# Finding the share of Nb replaced by Pb that gives Nb2WMo (Pmm2) the wanted lattice parameter a

The question is at which share of Nb replaced by Pb the lattice parameter a of Nb2WMo (Pmm2) reaches 3.236 Å, within 0.003 Å. I answered it with PBE calculations in VASP. Only 0, 6.25, 12.5 and 25 % are available as settings for the runs, so intermediate values can't be checked directly.

At 0 %, the first calculation comes out at 3.228 Å. Since the first run used an extreme setting and its value was too low, the search can only move one way from there. The next run, with 6.25 %, gave 3.229 Å.

Still not there, though the change went the right way. The next run, at 12.5 %, gives 3.236 Å. Good enough, as it's inside the tolerance, and the search ends there.